The task is to find the pressure at which PdTe2 (CdI2 type) has a c-axis Drude plasma energy of 5.572 eV, within 0.030 eV. The runs use r2SCAN in the unnamed code. Results can be obtained for 0, 1, 2 and 3 GPa, and for no other settings.

Run one is made at 0 GPa and gives 4.963 eV.

Result of the first run: too low, at an extreme setting. That leaves the settings on one side only. Next: 1 GPa, which gives 5.155 eV.

Drawing a straight line through the last two results puts the target at about 3.2 GPa, so 3 GPa is run next and gives 5.572 eV.

Since this lies within the tolerance of the target value, no further runs are needed.